Calculations with r2SCAN in VASP locate the pressure that brings the melting point of CoSi (P2_13) to 2126 K, within 10 K. Melting was simulated with a machine-learned potential, and the result corrected to r2SCAN. Results are available solely for 0, 2, 4, 6 and 8 GPa.

The first run, at 0 GPa, gives 1941 K. Since the result at the extreme setting was already too low, the search continues on the one remaining side with 2 GPa, which gives 1976 K. A further step, to 4 GPa, yields 2073 K. A linear estimate places the target at about 5.1 GPa. The run at the nearest setting, 6 GPa, yields 2124 K. This is within the tolerance of the target, and the search ends.